Using VASP 6.6.1 with HSE06, we screen 13 films that contain tellurium one by one for an electron affinity of 3.93 eV within 0.04 eV. All crystal structures had been relaxed with PBEsol prior to these calculations. From earlier calculations, the candidates have the following band gaps:

| candidate | crystal structure | film | band gap (eV) |
|---|---|---|---|
| Sb2Te2Se(010) | C2/m | 8.4 Å | 0.82 |
| ZnHg2Te2S(010) | Imm2 | 8.8 Å | 1.28 |
| ZnCdTe2(11-20) | P3m1 | 8.8 Å | 2.68 |
| Ge2SnTe2Se(010) | Cm | 8.3 Å | 0.69 |
| Ge2TeS(11-20) | R3m | 6.0 Å | 0.86 |
| Mg2TeS(11-20) | – | 9 Å, S at the surface | 3.58 |
| Ge3Te2S(010) | Cm | 8.1 Å | 1.14 |
| Cd3Te2Se(100) | I-4m2 | 4.5 Å | 2.62 |
| GeSn4Te5(11-20) | R-3m | 4.4 Å | 1.00 |
| CaMgTe2(11-20) | P3m1 | 9.5 Å | 3.33 |
| HgTe(11-20) | wurtzite | 6.9 Å | 1.80 |
| BaAl2Te4(100) | I422 | 12.7 Å | 2.56 |
| Ge2TeSe(11-20) | R3m | 10.1 Å | 0.94 |

The choice is guided by earlier results for films that contain tellurium: those with a larger band gap mostly have a smaller electron affinity.

The first candidate, Ge2TeS(11-20), gives 4.07 eV.

Since the value lies above the target, we turn to Ge3Te2S(010), whose band gap is larger at 1.14 eV. It gives 3.91 eV.

The search stops here: this is the crystal sought.